## Finding the pressure that sets the band gap of NaLiTa2Ge2O10 (C2)

The band gap of NaLiTa2Ge2O10 (C2) should come to 3.53 eV, give or take 0.01 eV. We vary the pressure and compute the band gap with PBEsol in VASP. We can only run the calculations at 0, 2, 4 and 8 GPa.

We start at 4 GPa. The result is 3.46 eV. The result is below the target. A single run cannot tell the direction, so the next one is at 0 GPa. It gives 3.38 eV. From the last two runs, a straight line hits the target at roughly 7.5 GPa. At 8 GPa, the closest setting, the result is 3.53 eV. This lies within the tolerance of the target. The search took three runs.

Below is the full list of runs, in the order they were made.

```
pressure (GPa),band gap (eV)
4,3.46
0,3.38
8,3.53
```